For HfSi5N8 (Pm), we need the biaxial strain in the (001) plane at which its mean nearest-neighbour distance comes to 1.7538 Å within 0.0007 Å. We find it with PET-MAD-S 1.6+D3(BJ) runs in UPET. Any run has to use one of 0, +1.2, +2.4 and +3.6 %.

At +1.2 %, the first result is 1.7490 Å. It is known that stretching a crystal usually moves its atoms apart. As the current value is too low, the search moves to +2.4 % and obtains 1.7535 Å. Since this falls within the tolerance, no further run is needed.